## Among crystals of space group Fm-3m: which crystal has the shear modulus we need

The task: among 8 crystals of space group Fm-3m, find one whose shear modulus is 117 GPa, within 4 GPa. We run LDA in GPAW 26.7.0 for one crystal at a time.

First, the mean nearest-neighbour distance of every candidate. Earlier calculations give these values:

| candidate | mean nearest-neighbour distance (Å) |
|---|---|
| NbAlPb2O6 | 2.0793 |
| Cs2TeCl6 | 2.7513 |
| Li3Bi | 2.8399 |
| Ca2NbAlO6 | 2.0278 |
| Li3Mg | 2.9116 |
| K2TeCl6 | 2.7153 |
| Rb2TeCl6 | 2.7295 |
| Li3Ga | 2.6844 |

Earlier results for crystals of space group Fm-3m show that those with a larger mean nearest-neighbour distance mostly have a lower shear modulus. We use this to guide the choice.

We begin with Li3Mg and get 7 GPa.

Too low. The next candidate should have a smaller mean nearest-neighbour distance. We choose NbAlPb2O6, whose mean nearest-neighbour distance is 2.0793 Å, and get 102 GPa.

This is too low, so we go to a crystal with a smaller mean nearest-neighbour distance. That is Ca2NbAlO6, with 2.0278 Å. Its result is 115 GPa.

This is the crystal we were looking for.